**Finding among crystals of space group Cmmm that contain germanium a crystal with a given bulk modulus**

Which of 13 crystals of space group Cmmm that contain germanium has a bulk modulus of 201.9 GPa, within 6.0 GPa? The bulk modulus is calculated for one candidate at a time with PET-OMAD-S in UPET 0.3.1. For each candidate, the mean nearest-neighbour distance is already known from previous calculations and is listed below.

```
candidate  mean nearest-neighbour distance (Å)
Hf4Si3Ge                                  2.70
W2Si3Ge                                   2.60
Ge3SnS4                                   2.68
Pt6Si2Ge                                  2.47
Ge3SnSe4                                  2.79
TiNbGe2                                   2.59
ZrGeO4                                    1.94
TaWSi2Ge2                                 2.67
BaHfInGe2                                 2.81
Pt4SiGe                                   2.48
Ta4Si3Ge                                  2.58
Si2GeSnO8                                 1.82
WMoSi2Ge2                                 2.63
```

In earlier results for crystals of space group Cmmm that contain germanium, the bulk modulus mostly falls as the mean nearest-neighbour distance rises, so that a larger mean nearest-neighbour distance goes with a lower bulk modulus. The candidates are chosen accordingly. The first candidate is WMoSi2Ge2, with a calculated bulk modulus of 194.6 GPa. The result is below the target. The search therefore moves to a crystal with a smaller mean nearest-neighbour distance, TiNbGe2 (2.59 Å), which gives 136.4 GPa. With TiNbGe2, the result moved away from the target instead of toward it. The mean nearest-neighbour distance is a useful guide but not a complete one, and the search continues. Because the value is too low, the search turns to Pt6Si2Ge, which has a smaller mean nearest-neighbour distance (2.47 Å). The calculation gives 208.6 GPa. The last two results, joined by a straight line, meet the target at a mean nearest-neighbour distance of about 2.48 Å. Of the remaining crystals, Pt4SiGe (2.48 Å) is closest. It gives 204.4 GPa. That meets the target of 201.9 GPa within the tolerance, and the search stops after four runs.